Search among crystals that contain niobium for a target density

Among 15 crystals that contain niobium, the one with a density of 9.640 g/cm³, within 0.300 g/cm³, is sought. The density is calculated with LDA in GPAW 26.7.0 for one candidate at a time. The mean atomic mass of each candidate is already known and is listed in the following table.

```
candidate,structure,mean atomic mass (u)
NbS2,CdI2 type,52
NbV2W3,Cmmm,124
ScNbO4,P-4m2,34
Ti2Nb4C3,P-3m1,56
NbNi3,I4/mmm,67
NbC,rock salt,52
NbSiC2,Cm,36
TaNbW2,Pmmm,160
LuNbSi2O8,I-4m2,38
Nb3Ge,Pm-3n,88
NbRh,P4/mmm,98
NbMo,Cmmm,94
Nb7Au,Im-3m,106
Nb3C2,P-3m1,61
ZrNbN2,P4/mmm,53
```

For crystals that contain niobium, it is known from earlier results that a higher mean atomic mass is mostly accompanied by a higher density. This trend is used to select the next candidate.

A first calculation is made for Ti2Nb4C3, yielding 7.091 g/cm³.

This result is below the target, so a crystal with a higher mean atomic mass is taken next: Nb3Ge, whose mean atomic mass is 88 u. It gives 9.003 g/cm³.

From the last two results, a linear estimate points to a mean atomic mass of roughly 99 u. Among those left, NbRh is closest with 98 u. It returns 10.836 g/cm³.

Drawing a straight line through the last two points, the target should sit near a mean atomic mass of 91 u. NbMo is nearest among those left, with 94 u, and comes out at 9.877 g/cm³.

The target is thereby met within the tolerance, and this crystal is taken as the one looked for.